Using PBE in VASP 6.6.1, the volume per atom is calculated for one candidate after another, in order to find which of 11 crystals of four elements reaches 14.648 Å³ within 0.800 Å³.

The mean atomic mass is known for every candidate and is given in the following table.

| candidate | mean atomic mass (u) |
|---|---|
| TaNb4CN4 (P3m1) | 62.1 |
| ReMoTeO9 (Amm2) | 46.1 |
| CoNi2RuB4 (Pm) | 40.1 |
| ZrTi2SiO8 (P-1) | 28.6 |
| KYMo2O6 (P-6m2) | 41.6 |
| Bi2AsPO8 (C2) | 54.3 |
| Mg2ZnCdSe4 (Cm) | 67.8 |
| PdPt2RuSi4 (Pm) | 88.7 |
| ZnCdP2O7 (C2) | 32.0 |
| Al5Ga3Sb7As (P1) | 79.5 |
| CsBiP2Se6 (P2_1) | 87.8 |

Among crystals of four elements, a higher mean atomic mass has in earlier results mostly gone with a larger volume per atom, and the search is guided accordingly. The first crystal calculated is ZrTi2SiO8, with a result of 10.562 Å³. As the value falls short of the target, the next candidate should have a higher mean atomic mass. This is CoNi2RuB4, at 40.1 u, which gives 8.470 Å³. The value for CoNi2RuB4 departs from the target, contrary to expectation from the mean atomic mass. Other factors evidently play a part. The search proceeds. Since the value is too low, a candidate with a higher mean atomic mass is chosen, namely Bi2AsPO8 (54.3 u). The calculation gives 14.897 Å³. As this agrees with the target value of 14.648 Å³ within the tolerance, this crystal is the one sought.